PET-OMAD-S+D3(BJ) calculations in UPET, done one candidate at a time, are used to find which of 12 films with (11-20) faces has a surface energy within 0.060 J/m² of 0.906 J/m². The following table collects the mean nearest-neighbour distance of the candidates, as obtained in earlier calculations.

```
candidate,crystal structure,film,mean nearest-neighbour distance (Å)
GaAlSb2(11-20),R3m,6.5 Å,2.6291
CdSnO3(11-20),R-3,8.2 Å,2.0617
Cd2SeS(11-20),R3m,8.4 Å,2.4934
AlBN2(11-20),P3m1,10.0 Å,1.5951
Ga2InAs2P(11-20),P3m1,4.0 Å,2.3900
Hg5Te2Se2S(11-20),R3m,8.8 Å,2.6007
Sc2AlInN4(11-20),P3m1,5.2 Å,1.9686
Cd2PI(11-20),P3m1,6.5 Å,2.5476
MgZnO2(11-20),R-3m,4.6 Å,2.0445
MgTe(11-20),wurtzite,9.2 Å,2.7250
NaNbSe2(11-20),P6_3/mmc,7.0 Å,2.5937
GaCuTeS(11-20),R3m,7.9 Å,2.3007
```

We can use a trend from earlier results for films with (11-20) faces: those with a larger mean nearest-neighbour distance mostly show a lower surface energy.

The search begins with Hg5Te2Se2S(11-20), for which the surface energy is 0.340 J/m². Because the last result is too low, the next choice is GaCuTeS(11-20), a crystal with a smaller mean nearest-neighbour distance (2.3007 Å). It gives 0.593 J/m². We next take Sc2AlInN4(11-20), whose mean nearest-neighbour distance of 1.9686 Å is closest to the linear estimate of 1.9296 Å from the last two results. It gives 1.957 J/m². The value is too high. CdSnO3(11-20), whose mean nearest-neighbour distance is larger at 2.0617 Å, comes next and gives 1.473 J/m². The outcome of this search is negative. Based on the results in hand and on the rule that steered the choice of candidates, we expected the right crystal to have a mean nearest-neighbour distance somewhere between 2.0617 Å and 2.3007 Å. The remaining candidates all lie outside that range, so no further run was set up. Of the crystals computed, GaCuTeS(11-20) gave the nearest value, 0.593 J/m².